The target is a maximum zone-centre vibration frequency of 623.29 cm⁻¹ for In2O3 (R-3c), with a tolerance of 4.00 cm⁻¹. The setting varied is share of In replaced by Ga, and each point is calculated with PBE in VASP 6.6.1. The accessible settings are limited to 0, 25, 50, 75 and 100 %.

We start at 100 % and obtain 643.03 cm⁻¹. Since the first run, at the extreme setting, came out too high, the search can only move in one direction. 50 % comes next and gives 603.51 cm⁻¹. A linear estimate from the last two points gives about 75 %. The closest setting available, 75 %, gives 622.88 cm⁻¹. This meets the target within the tolerance, which ends the search.